MnCoNi2 (Pmmm): determination of the biaxial strain in the (001) plane required for a specified maximum atomic spin moment

This memo sets out a search for the biaxial strain in the (001) plane giving MnCoNi2 (Pmmm) a maximum atomic spin moment of 2.88 μB within 0.01 μB, using PBEsol calculations in VASP 6.6.1. Only the settings -1.5, -0.75, 0, +0.75 and +1.5 % are available for calculation.

Starting at -0.75 %, the value obtained is 2.80 μB.

This is too low, and a single run does not show which way to go, so a second run was made at +0.75 %. It gives 2.88 μB. This is within tolerance of the target, so the search ends after two runs.